The task in this exercise is to find the biaxial strain in the (0001) plane that brings the volume per atom of Mn3CdTe4 (R3m) to 33.9 Å³, to within 0.1 Å³, using PBE as implemented in VASP. Calculations are available only at the following settings: 0, +0.8, +1.6 and +2.4 %.

A first calculation at 0 % returns 33.3 Å³. Recall that stretching a crystal usually gives it more volume. The value so far being too low, the next run takes +1.6 %, and the result is 33.9 Å³. Since this result is within the tolerance of the target, no further run is needed.